This part asks at which biaxial strain in the (11-20) plane the minimum direct gap of YSc3In4N8 (P3m1) comes to 0.818 eV, with a tolerance of 0.010 eV. To answer this, calculations were run with PBEsol in VASP. Only a fixed set of settings is available for the runs, namely -3, -2, -1 and 0 %.

The search starts at 0 %, where the result is 1.025 eV. Since the first result was too high and it came from the setting at the very end of the range, the search had to move in the only direction left. This led to −1 %, which gave 0.961 eV. A linear estimate from the last two runs gives about −3.2 %. The next run is therefore made at −3 %, the nearest available setting, and gives 0.814 eV. With this value inside the tolerance, the search is finished.